Which of 15 crystals that contain selenium has a density of 7.11 g/cm³, within 0.10 g/cm³? The density is calculated for one candidate at a time with r2SCAN+D3(BJ) in VASP 6.6.1. Each candidate is listed below with its mean atomic mass, which is already known.

```json
[
  {"candidate": "GaSe", "structure": "I4/mmm", "mean atomic mass (u)": 74.35},
  {"candidate": "Ga2In6Te3Se5", "structure": "Pm", "mean atomic mass (u)": 100.38},
  {"candidate": "ZrHfTeSeS2", "structure": "Cm", "mean atomic mass (u)": 90.07},
  {"candidate": "ZrTiSe3S3", "structure": "Pm", "mean atomic mass (u)": 59.02},
  {"candidate": "Re4Te3SeS4", "structure": "Pm", "mean atomic mass (u)": 111.24},
  {"candidate": "W2SeS3", "structure": "P2/m", "mean atomic mass (u)": 90.47},
  {"candidate": "GaSb3Te2Se4", "structure": "Cm", "mean atomic mass (u)": 100.61},
  {"candidate": "Pt4Te3Se3S2", "structure": "P3m1", "mean atomic mass (u)": 122.01},
  {"candidate": "LaCuSeO", "structure": "P4/nmm", "mean atomic mass (u)": 74.36},
  {"candidate": "Hf2Se3S", "structure": "Pm", "mean atomic mass (u)": 104.33},
  {"candidate": "Ga5InSe9", "structure": "P31m", "mean atomic mass (u)": 78.28},
  {"candidate": "ZrHfSe2S2", "structure": "P3m1", "mean atomic mass (u)": 81.96},
  {"candidate": "WMoSeS3", "structure": "Pm", "mean atomic mass (u)": 75.82},
  {"candidate": "InBi3Se6", "structure": "R3m", "mean atomic mass (u)": 121.56},
  {"candidate": "Bi2Sb2Te3Se3", "structure": "C2/m", "mean atomic mass (u)": 128.12}
]
```

Within crystals that contain selenium, the density is mostly higher where the mean atomic mass is higher. Earlier results show this trend. It guides which candidate comes next.

1. The search starts with LaCuSeO. The result is 6.95 g/cm³.
2. Too low. WMoSeS3 is chosen next for its higher mean atomic mass of 75.82 u. The result is 6.79 g/cm³.
3. The result for WMoSeS3 moved away from the target, against the rule of thumb. The mean atomic mass is not all that counts. To bring the value up, we move to a higher mean atomic mass and take ZrHfSe2S2, at 81.96 u. The calculation gives 5.70 g/cm³.
4. The run for ZrHfSe2S2 went the wrong way. The mean atomic mass evidently does not settle the outcome by itself. With the value below the target, the search moved to Hf2Se3S, a crystal with a higher mean atomic mass (104.33 u), which gives 7.09 g/cm³.

The search ends with this crystal, after four runs. Its result is within the tolerance.